# Selection from crystals of three elements by density of states near the Fermi level

To identify which of 9 crystals of three elements reaches a density of states near the Fermi level of 0.290 states/eV per atom within 0.020 states/eV per atom, the density of states near the Fermi level is calculated candidate by candidate with PBE+D4 as implemented in CP2K. The calculations were carried out on structures that had already been relaxed with PBE. Known values of the mean atomic mass for the candidates are collected in the following table.

| candidate | structure | mean atomic mass (u) |
|---|---|---|
| InCuO2 | P4mm | 52.6 |
| SrMgH4 | P4/mmm | 19.3 |
| In2SbP | R-3m | 95.6 |
| SrGa2In2 | Imm2 | 91.3 |
| CuSi2P3 | P3m1 | 35.4 |
| ZnSiBi2 | R3m | 127.9 |
| Ga3As2N | P3m1 | 62.2 |
| KLaBi | I4/mmm | 129.0 |
| Cs2Ba3Sr3 | R3m | 117.6 |

Earlier results indicate that, within crystals of three elements, the density of states near the Fermi level mostly rises with the mean atomic mass: those with a higher mean atomic mass have a higher density of states near the Fermi level. The search was directed on this basis.

For In2SbP, the first crystal calculated, the density of states near the Fermi level comes out as 0.483 states/eV per atom. To lower the result, a crystal with a lower mean atomic mass is selected: SrGa2In2 (91.3 u). Its calculation yields 0.300 states/eV per atom. This crystal meets the target within the tolerance and is thus the one being looked for.